Locating a target lattice parameter c for Sr3CrN3 (P6_3/m) by scanning the pressure

This work finds, by PBE calculations with VASP, the pressure for which the lattice parameter c of Sr3CrN3 (P6_3/m) equals 5.1902 Å to within 0.0090 Å. Within this study, simulations are restricted to 0, 2.5, 5 and 10 GPa.

At 5 GPa, the initial calculation yields 5.1711 Å. Physical reasoning sets the next step: pressure usually shortens the lattice parameters. As the value is too low, the search continues at 0 GPa and obtains 5.2522 Å.

The target lies between the results at 0 GPa and 5 GPa, so 2.5 GPa is tried next. It gives 5.2162 Å. No setting meets the tolerance. The target of 5.1902 Å lies between the results for the neighbouring settings 2.5 GPa and 5 GPa, yet neither is close enough. The closest is 5 GPa, with 5.1711 Å. A straight line between the two results reaches the target at about 3.9 GPa.